# The strain along [001] under uniaxial stress at which ZnCdSnO4 (Pmma) reaches the wanted volume per atom

The volume per atom of ZnCdSnO4 (Pmma) should come to 12.78 Å³, within 0.01 Å³. I searched for the strain along [001] under uniaxial stress that does this, using PBEsol in VASP 6.6.1. Keep in mind that the settings are limited to -3, -2, -1 and 0 %.

I started at -1 %. That gave 12.85 Å³. The value is too high. From physics, stretching a crystal usually gives it more volume. So the next run uses -3 %. The result is 12.78 Å³. This lies within the tolerance of the target. The search took two runs.